This search seeks the biaxial strain in the (100) plane at which the minimum direct gap of Si2GeO6 (C222) equals 6.606 eV within 0.020 eV, computed with HSE06@PBE in GPAW 26.7.0. The underlying crystal structures were obtained by relaxation with r2SCAN. The accessible settings are restricted to 0, +1.2, +2.4 and +3.6 %.

The run at 0 % returns 6.737 eV. An end setting was tried first, and its result exceeded the target. Settings on one side are left, so +2.4 % is run next, yielding 6.442 eV. From a straight line through the last two points, the target lies near +1.1 %. The run at +1.2 %, closest to it, yields 6.604 eV. This meets the target of 6.606 eV within tolerance, ending the search after three runs.